**Ir3RuO8 (R-3): setting the density by biaxial strain in the (0001) plane**

This brief seeks the biaxial strain in the (0001) plane that brings the density of Ir3RuO8 (R-3) to 11.578 g/cm³ within 0.020 g/cm³, using PBE in SIESTA 5.4.2. Runs can be performed only at -2.4, -1.6, -0.8 and 0 %.

At 0 %, the first result is 11.292 g/cm³.

The value so far is too low. Since stretching a crystal usually lowers its density, the next setting is -0.8 %, which gives 11.410 g/cm³.

From the last two runs, a linear estimate places the target at roughly -1.94 %. The run at -1.6 %, the nearest setting, yields 11.530 g/cm³.

That moved towards the target but fell short. Going further, to -2.4 %, gives 11.651 g/cm³.

No available setting gives 11.578 g/cm³ within the tolerance. The neighbouring settings -2.4 % and -1.6 % bracket it, and -1.6 % is the closer, with 11.530 g/cm³. On a straight line between them, the target is reached at about -1.92 %.

Table of runs, in order of execution:

| strain (%) | density (g/cm³) |
|---|---|
| 0 | 11.292 |
| -0.8 | 11.410 |
| -1.6 | 11.530 |
| -2.4 | 11.651 |